Band gap of InI (Cmcm) versus thickness of a film with (001) faces: search for a target value

Target: a band gap of 2.322 eV for InI (Cmcm), within 0.004 eV. The thickness of a film with (001) faces is varied, and each run is calculated with HSE06@PBE in GPAW. The calculations use structures relaxed with r2SCAN. Results can be obtained for 4.7, 7, 9.3 and 11.7 Å, but not for intermediate or other settings.

The run at 9.3 Å comes first and gives 2.332 eV. Since the value is too high and one point gives no direction, 4.7 Å is tried next, giving 2.578 eV. Going the other way, a run at 11.7 Å yields 2.323 eV. This satisfies the target within tolerance, and the search ends.